# Biaxial strain in the (0001) plane as a route to a target volume per atom in BN (P-6m2)

The aim is to find the biaxial strain in the (0001) plane at which BN (P-6m2) has a volume per atom of 9.00 Å³, within 0.03 Å³. Each run is a rev-vdW-DF2 calculation in VASP 6.6.1. The search is limited to the settings -1.6, -0.8, 0, +0.8 and +1.6 %, since runs are possible there and nowhere else.

Starting at -1.6 %, the calculation gives 8.55 Å³. So far the result is too low. It is known that stretching a crystal usually gives it more volume. This points to 0 % as the next setting, which gives 8.84 Å³. A linear estimate from the last two runs points to about +0.88 %. The closest setting on offer is +0.8 %. It gives 8.98 Å³. This is within the tolerance, and the search ends after three runs.

All runs are collected here in the order they were carried out.

```
strain (%)  volume per atom (Å³)
-1.6                        8.55
0                           8.84
0.8                         8.98
```